# Adjustment of pressure to obtain a prescribed lattice parameter a for CdS (P6_3mc)

The target is a lattice parameter a of 4.06 Å for CdS (P6_3mc), with an accepted deviation of 0.01 Å. The required pressure is found from a series of Stillinger-Weber calculations in LAMMPS. Runs are restricted to the settings 0, 1.5, 3 and 4.5 GPa.

The search is started at 4.5 GPa, where 4.03 Å is found. The value obtained so far is too low. Since pressure usually shortens the lattice parameters, the next run is made with 3 GPa, which gives 4.06 Å. The target is thereby met within the tolerance, so no further runs are made.